Which biaxial strain in the (001) plane brings the band gap of Si (diamond) to 0.643 eV, give or take 0.010 eV? Runs with r2SCAN+rVV10 in VASP 6.6.1 settle it. The available runs cover -2.4, -1.6, -0.8 and 0 % and nothing in between.

The first run, at 0 %, gives 0.744 eV.
An extreme setting was tried first, and the result was too high. The settings on the far side of it do not exist, so the search turns to -1.6 %. This run gives 0.547 eV.
Drawing a straight line through the last two points puts the target near -0.82 %. The closest setting we can use is -0.8 %, and it yields 0.646 eV.
The value meets the target of 0.643 eV within the tolerance. The search is complete after three runs.

Listed below, in order of execution, are the runs that the text has just walked through.

| strain (%) | band gap (eV) |
|---|---|
| 0 | 0.744 |
| -1.6 | 0.547 |
| -0.8 | 0.646 |